## Biaxial strain in the (001) plane as a route to a target volume per atom in CuAg11Sn4 (Pm)

At which biaxial strain in the (001) plane does the volume per atom of CuAg11Sn4 (Pm) reach 18.89 Å³, within 0.01 Å³? Calculations with PBE in VASP answer this. Runs could be performed at -3, -2, -1 and 0 % and at no other settings.

At 0 %, the first run yields 19.04 Å³. Here the value was too high, and stretching a crystal usually gives it more volume. The next setting chosen on that basis was -2 %, giving 18.80 Å³. By a linear estimate from the last two runs, the target lies at about -1.2 %. At -1 %, the nearest setting available, the value is 18.89 Å³. That result is within the tolerance, and no further runs were needed.

Below, each of the runs described in this section is listed in the order in which it was made.

| strain (%) | volume per atom (Å³) |
|---|---|
| 0 | 19.04 |
| -2 | 18.80 |
| -1 | 18.89 |